For FePI (Pmn2_1), we look for the strain along [010] under uniaxial stress that brings the transverse strain to 0.240 %, to within 0.050 %, using PBEsol calculations in GPAW 26.7.0. The available settings are limited to -2, -1, +1 and +2 %.

The first run, at -2 %, gives 0.505 %. So far the result is too high, and a crystal that is stretched in one direction usually shrinks across it. That points to -1 %, and the run there gives 0.253 %. Close enough to 0.240 %, so no further runs are needed.